To find which of 12 crystals that contain indium reaches a Young's modulus of 99 GPa within 10 GPa, the Young's modulus is calculated for one candidate after another with PBEsol in VASP.

Candidates and their formation energy, from prior calculations:

| candidate | formation energy (eV/atom) |
|---|---|
| Al2In4As3P3 (Pmm2) | -0.2820 |
| MgGa3InCdO8 (R3m) | -1.9072 |
| Al2GaIn2Sb5 (R3m) | -0.0777 |
| Al2InSb2As (P3m1) | -0.1549 |
| In2BSb3 (I-4m2) | 0.2922 |
| InBiTe2 (R-3m) | -0.2354 |
| In3SbP2 (P3m1) | -0.1052 |
| In3SbAsP (Cm) | -0.1368 |
| ScInN2 (P4/mmm) | -0.9052 |
| ScAl2InN4 (P4/mmm) | -0.9575 |
| Al2GaInSb4 (I-42m) | -0.0991 |
| In5SbAs4 (I-4m2) | -0.1573 |

Among crystals that contain indium, a higher formation energy mostly goes with a lower Young's modulus, according to earlier results. The search uses this.

First calculated: ScInN2, at 300 GPa.

The result exceeds the target. Next is a crystal with a higher formation energy, In2BSb3 (0.2922 eV/atom), which gives 58 GPa.

A linear estimate from the last two results gives a formation energy of about 0.0893 eV/atom. The closest remaining candidate is Al2GaIn2Sb5 (-0.0777 eV/atom), which yields 63 GPa.

To bring the value up, Al2In4As3P3 is taken next, with a lower formation energy of -0.2820 eV/atom. It gives 85 GPa.

Outcome: none. Interval for the formation energy, from the results and the search rule: -0.9052 eV/atom to -0.2820 eV/atom. Untried candidates in that interval: none. Closest result: Al2In4As3P3, 85 GPa.